Setting the volume per atom of TiTaAl4 (Amm2) by varying the biaxial strain in the (010) plane

At which biaxial strain in the (010) plane does the volume per atom of TiTaAl4 (Amm2) reach 15.670 Å³, within 0.040 Å³? Runs with PBE in the unnamed plane-wave code answer this. The available settings are -2, -1, 0, +1 and +2 %. No other setting can be run.

A first run at 0 % yields 16.056 Å³. It is known that stretching a crystal usually gives it more volume. Because the current value is too high, the next run used -2 % and obtained 15.644 Å³. Since the result is within the tolerance, the search ends. Exactly 15.670 Å³ would fall near -1.87 %, interpolated from the runs.